**Biaxial strain in the (0001) plane needed to reach a target density in Sn4Se3S5 (P3m1)**

At which biaxial strain in the (0001) plane does the density of Sn4Se3S5 (P3m1) reach 5.25 g/cm³, within 0.01 g/cm³? This is answered here by calculations with LDA in CP2K 2026.2. The data set covers the settings 0, +1, +2 and +3 % and no others.

A first calculation at 0 % yields 5.30 g/cm³. Because stretching a crystal usually lowers its density, a result that is too high tells us which side to search on. The next run uses +2 % and gives 5.20 g/cm³. A straight line through the last two runs reaches the target at about +1.0 %. The nearest available setting is +1 %, which gives 5.25 g/cm³. That result is close enough to the target of 5.25 g/cm³, and no further runs are needed.